Worked example: choosing among sheets that contain tellurium by electron affinity

Using HSEsol calculations in VASP, one crystal at a time, we look among 14 sheets that contain tellurium for an electron affinity of 4.9 eV, within 0.1 eV. Before these calculations, the structures were relaxed with PBE, a different method.

Earlier calculations give the band gap of each candidate, as listed in the table below.

```
candidate      band gap (eV)
ScSb3Te6                 1.2
Sc2Sb2Te3SeS2            1.2
BiSb3Te2Se4              1.2
WMoTe2S2                 1.7
WMoTe2Se2                1.7
WMoTe4                   1.5
Ge4Te3Se                 1.3
Sc2Te3                   1.3
InCuTe2                  1.5
MnBiSbTe4                1.0
Sc2GeTe4                 1.5
Sc3SbTe6                 1.1
Sc2Te2Se                 1.4
FePTe3                   1.1
```

For sheets that contain tellurium, earlier results indicate that band gap and electron affinity mostly run against each other. A larger band gap tends to mean a smaller value of electron affinity, and we let this steer the search.

1. The search opens with Sc2Te3, whose electron affinity is 4.6 eV.
2. This is too low, so we turn to a crystal with a smaller band gap: Sc2Sb2Te3SeS2, whose band gap is 1.2 eV. It gives 4.5 eV.
3. The result for Sc2Sb2Te3SeS2 moved away from the target, against the rule of thumb, so the band gap is not all that counts. We continue the search. We are below the target and therefore move to a smaller band gap. For Sc3SbTe6, at 1.1 eV, we find 4.9 eV.

This is the crystal we were looking for, and it took three runs to find it.